Finding the biaxial strain in the (0001) plane that gives Ba2LaTaO6 (R-3) a chosen band gap

For Ba2LaTaO6 (R-3), the band gap should reach 3.544 eV, within 0.030 eV. The task is to find the biaxial strain in the (0001) plane at which this happens. Each run is a PBE calculation in the unnamed code. We were limited to runs at 0, +1.5, +3 and +4.5 %.

A first run is made at 0 %. It gives 3.720 eV.

A value above the target at the end of the range leaves only one direction open. The run with +1.5 % comes next and gives 3.546 eV.

With 3.546 eV, the run at +1.5 % is close enough to 3.544 eV. This took two runs.